To see at which pressure LiHf2BiO6 (I-42m) attains a lattice parameter a of 5.601 Å, within 0.010 Å, we run a sequence of calculations with CHGNet 0.3.0 in the chgnet package. It is worth stating the constraint explicitly: the only settings available for runs are 0, 4, 8 and 16 GPa.

We begin at 0 GPa and obtain 5.653 Å. The value so far is too high. Since pressure usually shortens the lattice parameters, the next setting should lie on the side this indicates, and so we take 8 GPa, which gives 5.551 Å.

The straight line through the two most recent results crosses the target close to 4.1 GPa. So we run at 4 GPa, the nearest setting, and get 5.599 Å. This result is within the tolerance, so the search is finished.